The task was to find, by calculation with PBE+D3(BJ) in the unnamed plane-wave code, the isotropic strain at which InBi (P4/nmm) has a volume per atom of 27.2 Å³ within 0.2 Å³. I should say that runs are possible at -2.69, 0, +2.04 and +2.42 % and at nothing in between.

I started at +2.04 %, which gave 31.3 Å³. Up to now the value is too high. It is known that a stretched lattice has more volume per atom. Following that, the search moves on to -2.69 %, where the result is 27.1 Å³.

This result is close enough to 27.2 Å³, so no further runs are needed. The search took two runs in total. Between the runs, an interpolation puts exactly 27.2 Å³ at about -2.577 %.